### Matching a desired maximum zone-centre phonon frequency without LO shift among crystals that contain aluminium

The task is to pick out, among 10 crystals that contain aluminium, one with a maximum zone-centre phonon frequency without LO shift of 801.48 cm⁻¹, within 20.00 cm⁻¹. Each candidate is calculated in turn with r2SCAN+D3(BJ)-ATM in the unnamed code. Each candidate's mean nearest-neighbour distance has been calculated before, and those values are collected below.

```json
[
  {"candidate": "Al5GaP6", "structure": "P31m", "mean nearest-neighbour distance (Å)": 2.36},
  {"candidate": "Ba2TaAlO6", "structure": "Fm-3m", "mean nearest-neighbour distance (Å)": 2.14},
  {"candidate": "LaLuAl2O6", "structure": "P4/mmm", "mean nearest-neighbour distance (Å)": 2.00},
  {"candidate": "AlAs", "structure": "wurtzite", "mean nearest-neighbour distance (Å)": 2.45},
  {"candidate": "Ba2AlSbO6", "structure": "P4/mmm", "mean nearest-neighbour distance (Å)": 2.12},
  {"candidate": "NbAlO4", "structure": "Pbcn", "mean nearest-neighbour distance (Å)": 1.88},
  {"candidate": "Sr2TaAlO6", "structure": "Fm-3m", "mean nearest-neighbour distance (Å)": 2.08},
  {"candidate": "Ti2AlCuO6", "structure": "R3", "mean nearest-neighbour distance (Å)": 1.90},
  {"candidate": "AlGaSe5", "structure": "I-4", "mean nearest-neighbour distance (Å)": 2.45},
  {"candidate": "LaScAl2O6", "structure": "P4/mmm", "mean nearest-neighbour distance (Å)": 1.98}
]
```

Past results for crystals that contain aluminium suggest that a larger mean nearest-neighbour distance mostly comes with a lower maximum zone-centre phonon frequency without LO shift. The search leans on that tendency when picking candidates.

For LaLuAl2O6, the first crystal tried, the result is 846.86 cm⁻¹. The value lies above the target. A larger mean nearest-neighbour distance is needed, and Sr2TaAlO6, with 2.08 Å, gives 875.53 cm⁻¹. Sr2TaAlO6 breaks the rule of thumb by moving away from the target, so more than the mean nearest-neighbour distance must be at work. The search continues nonetheless. Being too high, the result points towards a larger mean nearest-neighbour distance, so Ba2TaAlO6 is tried next. Its mean nearest-neighbour distance is 2.14 Å, and it yields 788.69 cm⁻¹. That is within the tolerance, so this crystal is the one the search was looking for, found after three runs.